On the strain along [0001] under uniaxial stress required for a given uniaxial stress of Al3Pt2 (P-3m1)

This problem asks for the strain along [0001] under uniaxial stress that brings the uniaxial stress of Al3Pt2 (P-3m1) to -6.825 GPa, within 0.600 GPa. Each run is a PBEsol calculation in VASP 6.6.1. Calculations can be carried out only at the following settings: -2.4, -1.2, +1.2 and +2.4 %.

The initial calculation at -1.2 % yields -3.334 GPa. The current value is too high. It is known that more stretching needs more tensile stress, so the search continues with -2.4 %, which yields -7.058 GPa. This lies within the tolerance of the target value, and no further runs are needed.